The question is which of these 13 crystals of four elements has a density of 5.17 g/cm³, within 0.20 g/cm³. The density is calculated with r2SCAN+D4 in VASP 6.6.1, one candidate at a time.

The following list gives the mean atomic mass of each candidate, known in advance.

```
candidate    structure  mean atomic mass (u)
AlB2AsP2         I-4m2                 30.91
Au5PS4Cl2           Cm                101.25
BiSbBr2O2         Imma                 87.09
NaAuC2N2           R-3                 45.33
Li6BrClO2       P4/mmm                 18.90
GaSb3Te2S4          Cm                 81.84
CdHgI2Br2         Pmm2                121.10
Bi4Te4SeS         P2/m                145.74
Zn3Cd2TeSe4       Imm2                 86.44
Mg3Cd3Te5Se         Cm                 93.93
AuSbPBr           P3m1                107.40
GaBAsN           P-6m2                 42.37
AlGa3SbAs3        Amm2                 72.83
```

Among crystals of four elements, a higher mean atomic mass has mostly gone with a higher density in earlier results, so the next candidate is chosen accordingly.

I started with Zn3Cd2TeSe4 and got a density of 5.53 g/cm³. The last result lies above the target. Going to a lower mean atomic mass, the choice is AlGa3SbAs3 with 72.83 u, giving 5.04 g/cm³. That is within the tolerance, so this crystal is the one being looked for.